Finding the biaxial strain in the (001) plane that gives Zr3HfO8 (Amm2) a target volume per atom

For Zr3HfO8 (Amm2), we seek the biaxial strain in the (001) plane at which the volume per atom equals 10.77 Å³ within 0.03 Å³, using r2SCAN calculations in VASP. For reference, the available settings are -3, -2, -1 and 0 %, and no others.

A first run is made at 0 %. The result is 11.21 Å³. It is known that stretching a crystal usually gives it more volume. With the current value too high, the next setting to try is -1 %, which yields 11.04 Å³. A linear estimate based on the two most recent runs points to about -2.6 %. Running at the nearest setting, -3 %, gives 10.71 Å³. Between -3 % and -1 % the value passes the target, so -2 % is tried next and gives 10.87 Å³. Neither -3 % nor -2 % gives a result within the tolerance, although the target of 10.77 Å³ lies between them and they are neighbours. The closer of the two is -3 %, at 10.71 Å³. Linear interpolation puts the target at about -2.6 %.